This page records a search among 9 crystals that contain lead for a maximum zone-centre phonon frequency without LO shift of 797.29 cm⁻¹ (tolerance 30.00 cm⁻¹). Calculations were done one by one with MACE-MPA-0 in MACE 0.3.16. The candidates, with their known mean atomic mass:

| candidate | structure | mean atomic mass (u) |
|---|---|---|
| Pb4TeSeS2 | I-4m2 | 137.4 |
| Si5Pb3 | Amm2 | 95.3 |
| TlCuPb2O5 | P4/mmm | 84.7 |
| Zn3PbTe2Se2 | Pm | 102.1 |
| GePbB2C | Ima2 | 62.7 |
| BaSrPb2O6 | P4mm | 73.5 |
| SrTiSnPbS6 | F-43m | 65.4 |
| CsSnPbI5 | Fmmm | 136.7 |
| Ti2SnPb3O9 | P4/mmm | 65.3 |

Among crystals that contain lead, a higher mean atomic mass has mostly gone with a lower maximum zone-centre phonon frequency without LO shift in earlier results, so I let that guide which candidate to try. First candidate: SrTiSnPbS6, with 421.88 cm⁻¹. Below the target, so I went to a lower mean atomic mass. GePbB2C (62.7 u) gives 969.93 cm⁻¹. Above the target, so I went to a higher mean atomic mass. Ti2SnPb3O9 (65.3 u) gives 742.74 cm⁻¹. After three runs, the search ends without a match. Going by the results so far and the rule I used to pick candidates, the crystal I am after should have a mean atomic mass between 62.7 u and 65.3 u, but none of the untried candidates falls in that range. The closest I got was Ti2SnPb3O9, at 742.74 cm⁻¹.